At which share of Se replaced by Te does the lattice parameter a of In4Se3S (single layer) hit 4.234 Å, within 0.010 Å? We find out by running r2SCAN calculations in VASP. For this study, runs are limited to 0, 33.3, 66.7 and 100 %, with nothing in between.

At 66.7 %, the first result is 4.155 Å.
That is too low, and one run does not show which way to move, so the second run goes at 0 %. It gives 3.998 Å.
Wrong direction. We turn around and run 100 %, which gives 4.229 Å.
Close enough to the target of 4.234 Å, so we are done after three runs.